We searched 11 crystals of space group P3m1 for a volume per atom of 23.94 Å³ within 0.60 Å³, calculating one candidate at a time with r2SCAN in VASP.

Each candidate with its known mean atomic mass:

| candidate | mean atomic mass (u) |
|---|---|
| Al2GaInN4 | 36.82 |
| YAlO3 | 32.78 |
| Al2Ga3InAs6 | 68.96 |
| Ge5Sn3 | 89.91 |
| Cd3Se2S | 87.87 |
| B3AsPN | 25.39 |
| Al5BSb6 | 73.02 |
| In8P3N5 | 67.59 |
| TaCrN2 | 65.24 |
| Zn2CdTe2Se | 96.22 |
| Ga2SbN | 68.80 |

Among crystals of space group P3m1, a higher mean atomic mass has mostly gone with a larger volume per atom in earlier results. The choice follows this.

1. Starting with Ge5Sn3, the volume per atom comes out as 27.41 Å³.
2. Too high. Next is Al5BSb6, with the lower mean atomic mass of 73.02 u, giving 27.74 Å³.
3. The result for Al5BSb6 moved away from the target, against the rule of thumb, so the mean atomic mass is not all that counts. The search continues. Since the value is too high, we pick TaCrN2 with its lower mean atomic mass (65.24 u) and obtain 11.90 Å³.
4. From a straight line through the last two points, the mean atomic mass should be near 71.15 u. We choose Al2Ga3InAs6, with 68.96 u, and obtain 23.70 Å³.

That is within tolerance. This crystal is the one looked for, and the search ends.